The task here is to find, among 14 crystals of space group P-1, a crystal whose minimum direct gap is 1.9 eV within 0.1 eV. Each candidate is calculated in turn with PBE+D3(BJ) in VASP. Earlier calculations provide the volume per atom of every candidate. These values are collected in the following table.

```
candidate	volume per atom (Å³)
Re3Te2Se2Br	24.8
MoTe4Br	29.0
Zr3Se2S4	22.8
HgSbS3	25.6
NaBH8O7	8.3
LiBH8O7	7.6
SbI3Cl8	31.8
V2O5	13.1
Re3Se4Cl	21.8
KBH8O7	9.4
RbBH8O7	9.9
Hf3Se2S4	22.5
P2S3	22.1
As2Se3S11	22.4
```

Among crystals of space group P-1, a larger volume per atom mostly goes with a smaller minimum direct gap, as earlier results show. This tells us which candidates to try first. The first candidate is SbI3Cl8. Its minimum direct gap is 1.0 eV. To raise the value, the next candidate is Re3Te2Se2Br, with a smaller volume per atom, namely 24.8 Å³. Its result is 0.8 eV. With Re3Te2Se2Br the value moves away from the target, which shows that the volume per atom is not the only factor. We carry on with the search. Since the value is too low, we choose P2S3, which has a smaller volume per atom of 22.1 Å³. The calculation yields 1.9 eV. Since the result falls within the tolerance, the search ends with this crystal.